**Searching crystals that contain arsenic for a given band gap**

Using PBE0@PBE in GPAW, we calculate the band gap of 12 crystals that contain arsenic one after the other until one reaches 2.1 eV within 0.1 eV. Before these calculations, we relax the crystal structures with r2SCAN. The following table lists the mean atomic mass of each candidate, which is known beforehand.

| candidate | structure | mean atomic mass (u) |
|---|---|---|
| Al2Ga2SbAs2P | Fmm2 | 62.0 |
| K4ZnAs2 | R-3m | 53.1 |
| GaInAsP | Pmm2 | 72.6 |
| TlAsF6 | R-3 | 49.2 |
| GaAs | wurtzite | 72.3 |
| K4CdAs2 | R-3m | 59.8 |
| Al3Ga2InAs2P4 | Cm | 50.7 |
| AlGaInAs3 | Imm2 | 72.7 |
| AlGa4InAs5P | Cm | 68.9 |
| GaAs | R-3m | 72.3 |
| In2AsP | Cm | 83.9 |
| GaIn2AsP2 | Cm | 72.7 |

The choice of the next candidate follows a trend seen in earlier results for crystals that contain arsenic: a higher mean atomic mass mostly comes with a smaller band gap.

A first calculation, for GaIn2AsP2, returns 1.7 eV. This result is too low, so we turn to a crystal with a lower mean atomic mass: AlGa4InAs5P, whose mean atomic mass is 68.9 u. It gives 1.9 eV. From a linear estimate through the last two points, the target requires a mean atomic mass near 65.1 u. The nearest remaining candidate is Al2Ga2SbAs2P, at 62.0 u, which gives 2.1 eV. This is the crystal the search looks for, and the search ends after three runs.